Using ABINIT with PBEsol, we search for the strain along [0001] under uniaxial stress at which Ti2SnC (P6_3/mmc) has a density of 6.49 g/cm³, to within 0.01 g/cm³. Runs can be done at -2, -1, 0, +1 and +2 %, but not at any setting in between or beyond.

The first run, at +1 %, gives 6.42 g/cm³.

So far the value is too low. Since stretching a crystal usually lowers its density, the next setting to try is -1 %, which gives 6.49 g/cm³.

This lies within the tolerance, and we stop here after two runs.